At which thickness of a film with (10-10) faces does the mean nearest-neighbour distance of LiC6 (P6/mmm) come to 1.4961 Å, give or take 0.0040 Å? We answer this with PET-OMat-S runs in UPET. The available settings are limited to 3.7, 7.5, 11.2 and 14.9 Å, and the answer must be sought among these.

At 3.7 Å the first run comes out at 1.4593 Å. Since the first run already used an extreme setting and its value was too low, the search can only move one way. 7.5 Å is next and gives 1.4958 Å. That is within the tolerance, so the search stops here after two runs.